### Selection from crystals of space group P31m that contain antimony by lattice parameter a

The lattice parameter a is to be calculated, candidate by candidate, for 10 crystals of space group P31m that contain antimony until one matches 7.103 Å within 0.020 Å. All runs use PBEsol in VASP. For all candidates, the mean atomic mass is available beforehand:

```
candidate       mean atomic mass (u)
Al3In3SbAs3P2                   69.5
Al3GaB2Sb6                      75.2
Al2Ga3InSb6                     92.4
Al2In3BSb3P3                    72.3
Ga3In2SbAs3N3                   68.9
Sr3Zn6SbAs5                     76.8
Ga5SbAs6                        76.7
Sr3Al6In2CdSb3                  75.5
Al6Sb5As                        70.5
AlGa5Sb6                        92.2
```

Prior data on crystals of space group P31m that contain antimony link a higher mean atomic mass with a larger lattice parameter a in most cases. This relation directs the search.

Starting with Al2Ga3InSb6, we obtain a lattice parameter a of 7.565 Å. The value is too high. Next comes AlGa5Sb6, with a lower mean atomic mass of 92.2 u, giving 7.474 Å. To lower the result, the search moves to a lower mean atomic mass with Ga5SbAs6 (76.7 u), which gives 7.139 Å. The last two results, joined by a straight line, point to a mean atomic mass of roughly 75.0 u. Al3GaB2Sb6, with 75.2 u, is nearest among those left and returns 7.100 Å. With the target of 7.103 Å met, this crystal is the one sought, found after four runs.